We want the pressure that brings the mean nearest-neighbour distance of Zn4CdTe5 (I-4m2) to 2.576 Å, allowing 0.004 Å either way. Calculations with bond-order in LAMMPS settle this. The workflow supports runs at 0, 2, 4 and 6 GPa and at no other settings.

At 6 GPa, the first run gives 2.556 Å. So far the result is too low. We know that pressure usually brings the atoms closer together, and that points the search toward 2 GPa. The run with 2 GPa gave 2.603 Å.

Following a straight line through the last two runs, the target falls at about 4.3 GPa. So the next run is at 4 GPa, the nearest available setting, giving 2.578 Å. That is within the tolerance, so the search stops here.